For WMoSe3S (P3m1), the biaxial strain in the (0001) plane was sought at which the volume per atom equalled 18.122 Å³ to within 0.060 Å³. All runs used GFN1-xTB in tblite. Runs were possible only at -2, -1, 0, +1 and +2 %.

A first calculation at −1 % returned 18.439 Å³.

The last result was too high. The next setting, −2 %, was chosen on the side indicated by the fact that stretching a crystal usually gives it more volume. It gave 18.120 Å³.

This was within the tolerance, and the search ended after two runs.

Interpolation between the runs placed the exact value of 18.122 Å³ at about −1.99 %.